For NaYAsBr (R3m), the pressure is varied until the calculated band gap equals 1.61 eV within 0.02 eV. All runs use LDA in Quantum ESPRESSO. Calculations are available only at the settings 0, 2, 4, 6 and 8 GPa.

Starting at 0 GPa, the calculation produces 1.88 eV. First run: extreme setting, value too high. Only the settings on one side remain, so 2 GPa comes next. Result: 1.74 eV. A straight line through the last two runs reaches the target at about 3.9 GPa. The nearest available setting is 4 GPa, which gives 1.61 eV. Since this value is within the tolerance of the target value, no further runs are needed.

All of the runs described so far are collected in the following table in the order in which they were made.

| pressure (GPa) | band gap (eV) |
|---|---|
| 0 | 1.88 |
| 2 | 1.74 |
| 4 | 1.61 |